### Screening of crystals that contain oxygen for a target density

Using VASP and BLYP+D3, the density of 9 crystals that contain oxygen is calculated one candidate at a time until a value of 9.906 g/cm³ within 0.200 g/cm³ is found. The mean atomic mass is already known for each candidate and is listed below.

```
candidate	structure	mean atomic mass (u)
NiO	rock salt	37
CdO	rock salt	64
ZrO2	Pca2_1	41
BaO2	I4/mmm	56
SnO2	rutile	50
ZrO2	P4_2/nmc	41
HfO2	P2_1/c	70
Al2O3	R-3	20
TiO2	I4_1/amd	27
```

The choice is guided by earlier results for crystals that contain oxygen, in which a higher mean atomic mass mostly came with a higher density.

1. For ZrO2 (P4_2/nmc), the first candidate, a density of 5.875 g/cm³ is obtained.
2. As the last value lies below the target, HfO2, with a higher mean atomic mass of 70 u, follows. It yields 9.949 g/cm³.

The target of 9.906 g/cm³ is met, so this is the crystal that was looked for.